## Finding the biaxial strain in the (001) plane that gives Zn2CdO3 (Cmc2_1) a set in-plane stress

Using MACE with MACE-MPA-0, we change the biaxial strain in the (001) plane for Zn2CdO3 (Cmc2_1) until its in-plane stress lies within 0.300 GPa of 3.142 GPa. The available settings are -2, -1, +1 and +2 %, and no others.

The first run, at +1 %, gives 1.585 GPa. The current result is too low. Because more stretching needs more tensile stress, the step goes to +2 %. It gives 3.089 GPa. That meets the target 3.142 GPa within the tolerance. Search complete after two runs.